## Searching crystals that contain rhenium for a wanted formation energy

In this exercise, the formation energy of 8 crystals that contain rhenium is calculated one at a time with PBEsol in Quantum ESPRESSO until one comes within 0.090 eV/atom of -1.600 eV/atom.

The table below lists the mean nearest-neighbour distance of every candidate, taken from earlier calculations.

| candidate | structure | mean nearest-neighbour distance (Å) |
|---|---|---|
| GaAgRe2 | P4/mmm | 2.6246 |
| InAgRe2 | P4/mmm | 2.7263 |
| Cr3ReSi4 | R3 | 2.3143 |
| VAlRe2 | F-43m | 2.6280 |
| Re3Mo | Pmm2 | 2.7478 |
| Re6WMo | P-6m2 | 2.7241 |
| Y3ReO8 | Cmcm | 2.0216 |
| AlAgRe2 | P4/mmm | 2.6336 |

In earlier results for crystals that contain rhenium, crystals with a larger mean nearest-neighbour distance mostly show a higher formation energy. That is the rule used here to select candidates. Starting with VAlRe2, the result is -0.113 eV/atom. Since the result is too high, we pick a crystal with a smaller mean nearest-neighbour distance, namely Cr3ReSi4 (2.3143 Å), and get -0.373 eV/atom. The result is too high, so the search moves to a smaller mean nearest-neighbour distance. For Y3ReO8, with 2.0216 Å, the value is -2.947 eV/atom. Here the search comes to an end without finding a suitable crystal. Based on the results and on the rule used to choose candidates, a mean nearest-neighbour distance between 2.0216 Å and 2.3143 Å would be needed, but none of the untried candidates has one. For reference, the closest result was for Cr3ReSi4, at -0.373 eV/atom.